### Finding the biaxial strain in the (001) plane at which ZnS (zinc blende) reaches a target density

To find the biaxial strain in the (001) plane that gives ZnS (zinc blende) a density of 4.03 g/cm³ (within 0.01 g/cm³), I ran a series of MACE-MPA-0 calculations in MACE. Only the following settings can be run: -2, -1, 0, +1 and +2 %.

At 0 % the result is 4.00 g/cm³. Here it helps to recall that stretching a crystal usually lowers its density. The value is currently too low, so the next run uses −2 % and gives 4.07 g/cm³.

Drawing a straight line through the last two points puts the target near −0.9 %. I used −1 %, the closest available setting, and got 4.03 g/cm³. That is within tolerance of the target, so the search stops here.